**Among crystals that contain magnesium, a crystal with a given minimum direct gap**

Here 10 crystals that contain magnesium are searched for a minimum direct gap of 4.2 eV, within 0.2 eV, with one candidate at a time calculated by SCAN in VASP 6.6.1. Before these calculations, the structures were relaxed with another method, PBE. The table below lists the mean atomic mass, already known, for each candidate.

| candidate | structure | mean atomic mass (u) |
|---|---|---|
| MgHfO3 | R3c | 50.2 |
| MgSiN2 | I-42d | 20.1 |
| MgZnO2 | R-3m | 30.4 |
| Li2MgNb2O7 | I4/mmm | 28.0 |
| MgCO3 | Pnma | 16.9 |
| Mg2Zn2CdO5 | R3m | 37.2 |
| SrMg2Sn2S5 | I4/mmm | 53.4 |
| LaMg2NbO6 | C2/m | 37.6 |
| Mg2Sn2PbS5 | I4/mmm | 65.4 |
| MgC2 | I4/mmm | 16.1 |

Since earlier results for crystals that contain magnesium show a higher mean atomic mass mostly going with a smaller minimum direct gap, the candidates are chosen accordingly. For Mg2Sn2PbS5, the first candidate, the result is 0.2 eV. Since the result is too low, the next candidate has a lower mean atomic mass. This is MgZnO2, at 30.4 u, and it gives 3.3 eV. Taking a straight line through the last two results, a mean atomic mass of about 20.2 u should meet the target. This makes MgSiN2, at 20.1 u, the next choice, and it gives 4.2 eV. After three runs, MgSiN2 gives 4.2 eV and meets the target.